To find which of 13 crystals that contain silicon reaches a transverse speed of sound of 2.628 km/s (within 0.100 km/s), I calculated candidates one after the other using SevenNet-l3i5 in SevenNet. The table below collects the mean nearest-neighbour distance of the candidates from earlier calculations.

| candidate | mean nearest-neighbour distance (Å) |
|---|---|
| BaZn4Si3 (P4/mmm) | 2.659 |
| SiGeSn2 (R3m) | 2.615 |
| Ni3PdSi4 (Pmc2_1) | 2.315 |
| Ni6Ru2Si3Ge (Pm) | 2.338 |
| Si4GeSnN8 (P1) | 1.772 |
| PdPt2RuSi4 (Pm) | 2.434 |
| Si7C (Pmm2) | 2.151 |
| Hf2Co4SiGe3 (Amm2) | 2.378 |
| AlW6Si (Pm-3) | 2.554 |
| RuSi (CsCl type) | 2.546 |
| Ti3Mo3Si2C4 (P3m1) | 2.206 |
| Si11Ge (P3m1) | 2.372 |
| Si5GeSnC5 (P3m1) | 1.955 |

For crystals that contain silicon, previous results suggest that the mean nearest-neighbour distance and the transverse speed of sound mostly move in opposite directions. Candidates with a larger mean nearest-neighbour distance should therefore have a lower transverse speed of sound, and I chose on that basis. First up was Si7C, with a result of 4.387 km/s. Too high, so I picked AlW6Si, whose mean nearest-neighbour distance of 2.554 Å is larger. Its result was 2.261 km/s. Going by a straight line through the last two results, a mean nearest-neighbour distance of about 2.484 Å should hit the target. That made PdPt2RuSi4, with 2.434 Å, the next choice, and it gave 2.007 km/s. With PdPt2RuSi4, the value went the wrong way despite the rule of thumb. The mean nearest-neighbour distance evidently isn't the whole story. Since the result was too low, I moved to a crystal with a smaller mean nearest-neighbour distance, Ni3PdSi4 (2.315 Å), and got 2.663 km/s. That puts it within the tolerance, so I stopped the search with this crystal.